This search looks for the share of Mg replaced by Cd that gives MgZnO2 (P-4m2) a volume per atom of 12.2 Å³, allowing 0.1 Å³. All runs are done in the unnamed code with PBE. Runs are possible only at the following settings: 0, 33.3, 66.7 and 100 %.

At 33.3 %, the first calculation yields 12.9 Å³. The result exceeds the target, and one run gives no direction. The second run, at 66.7 %, yields 13.7 Å³.

The last two runs define a straight line that meets the target at about 4 %. At 0 %, the nearest setting available, the result is 12.2 Å³. This is within the tolerance of the target, and the search stops after three runs.